Among 11 crystals that contain antimony, the aim is a density of 3.037 g/cm³ (tolerance 0.100 g/cm³). Candidates are calculated one by one using PET-MAD-S 1.6+D3(BJ) in UPET. The mean atomic mass of each candidate is already known and listed below.

```
candidate          mean atomic mass (u)
KLiSb2F12 (R-3m)                  32.35
SbP5 (Cm)                         46.10
BaMg2Sb2 (P-3m1)                  85.89
Sr2InSbN4 (C2/m)                  58.48
Sb2O3 (Fdd2)                      58.30
In4SbAsP2 (P-4m2)                 89.74
AlInSbAs (R3m)                    84.62
Al4SbAs3 (Amm2)                   56.81
BiSb3Te4Se2 (R3m)                124.26
Sb4Te3S3 (Cm)                     96.60
In5SbP4 (I-4m2)                   81.98
```

The choice of the next candidate follows a trend seen in earlier results for crystals that contain antimony: a higher mean atomic mass mostly accompanies a higher density.

Starting with Sb2O3, we obtain a density of 4.917 g/cm³.

The value is too high. Next comes KLiSb2F12, with a lower mean atomic mass of 32.35 u, giving 2.997 g/cm³.

This crystal meets the target of 3.037 g/cm³ within the tolerance, so the search stops here.